Question: which of 9 crystals that contain selenium has a minimum direct gap of 0.49 eV, within 0.05 eV? The minimum direct gap is calculated with PBE in SIESTA, one candidate at a time. The crystal structures were relaxed beforehand with PBEsol. Candidates and their known mean atomic mass:

```
candidate            mean atomic mass (u)
Al6SeC3S2 (P31m)                    28.42
Mg4Ta2Se9 (P-3c1)                   77.99
Zn5TeSe2S2 (R3m)                    67.66
MgCdCu4Si2Se8 (Pm)                  67.43
KLiNb2Se4 (P-3m1)                   68.47
MgCdSeS (R3m)                       61.94
NaLi3Se2 (Cmme)                     33.63
MgAl2Se2S2 (I4_1md)                 42.90
Zn5TeSe3S (Imm2)                    72.35
```

Earlier results for crystals that contain selenium show that those with a higher mean atomic mass mostly have a smaller minimum direct gap. This guides the choice of candidates. First, NaLi3Se2 is calculated, giving 1.69 eV. Since the result exceeds the target, the search turns to Zn5TeSe3S, whose mean atomic mass is higher, at 72.35 u. Its result is 1.34 eV. The value is above the target. The next candidate, Mg4Ta2Se9, has a higher mean atomic mass (77.99 u) and gives 0.50 eV. This crystal satisfies the tolerance for the target value 0.49 eV, which ends the search after three runs.